Selecting a crystal with a set band gap from crystals that contain hafnium

Which of 17 crystals that contain hafnium has a band gap of 3.413 eV, within 0.200 eV? Candidates are calculated one at a time with vdW-DF-C09 in SIESTA 5.4.2. Before these calculations, each structure was relaxed with r2SCAN. The mean atomic mass of each candidate is already known:

| candidate | mean atomic mass (u) |
|---|---|
| Hf4C3O (R-3m) | 95.75 |
| Ba2SrHf4PbO12 (I4/mmm) | 73.77 |
| Hf3W2MoN6 (P-62m) | 90.26 |
| Hf3Al3C5 (P6_3/mmc) | 61.50 |
| BaSrHf2O6 (P4/mmm) | 67.79 |
| HfSn3O8 (Pmmm) | 55.22 |
| HfGe2N4 (spinel) | 54.25 |
| BaCaHf2O6 (Amm2) | 63.04 |
| BaSrHfTiO6 (Pmmm) | 54.73 |
| Zr3HfRe8 (P3m1) | 161.82 |
| HfPbO3 (Amm2) | 86.74 |
| Zr3HfO8 (Pmmm) | 48.35 |
| MgHfAl2O6 (R32) | 35.28 |
| Zr2Hf4CN5 (Cm) | 81.54 |
| CaHfAl2O6 (R32) | 36.85 |
| Hf5GeN8 (R-3m) | 76.94 |
| HfMoN2 (P-6m2) | 75.61 |

Within crystals that contain hafnium, candidates with a higher mean atomic mass have mostly shown a smaller band gap in earlier results, which directs the selection.

MgHfAl2O6 comes first and gives 3.889 eV. To lower the result, Zr3HfO8 is tried, with a higher mean atomic mass of 48.35 u. It gives 3.424 eV. This crystal is the one sought, and the search ends.